I sought the biaxial strain in the (100) plane at which the density of AgAu (P4/mmm) reaches 13.93 g/cm³ within 0.01 g/cm³, using SevenNet-l3i5 calculations in SevenNet 0.13.0. Calculations can be carried out only at the following settings: -0.5, 0, +0.5 and +1 %.

The initial calculation at 0 % resulted in 14.03 g/cm³. The value obtained so far was too high. Since stretching a crystal usually lowers its density, I chose +0.5 % as the next setting, which gave 13.99 g/cm³.

The last two runs, joined by a straight line, point to about +1.25 %. At +1 %, the closest available setting, I obtained 13.94 g/cm³. With this value inside the tolerance, I stopped the search after three runs in total.